At what thickness of a hydrogen-capped film with (100) faces does the band gap of SiGe (Pmma) reach 1.9 eV, to within 0.1 eV? In this example we answer that question with HSE06@PBE calculations in GPAW 26.7.0. The crystal structures used here had already been relaxed with PBE, which is a different method. We are limited to a fixed set of settings here, namely 4, 7.9, 11.9 and 15.8 Å, so no other values can be chosen.

The first run, at 11.9 Å, gives 1.6 eV. Since the result is too low and one point tells us nothing about the direction, we add a run at 7.9 Å. This gives 1.9 eV. This is near enough to 1.9 eV, so we stop after two runs.